This search looks for the biaxial strain in the (010) plane that brings the strain normal to the plane of Sc2PBr2Cl (Pmmm) to −0.46 % within 0.04 %, using UPET 0.3.1 with PET-OMat-S. Calculations are possible at -2, -1, +1 and +2 %, and at no other settings.

At +1 %, the first calculation comes out at −0.23 %. So far the value is too high, and a crystal that is stretched in a plane usually gets thinner across it. That points to +2 % as the next setting, and it gives −0.44 %. The result falls within the tolerance, which completes the search.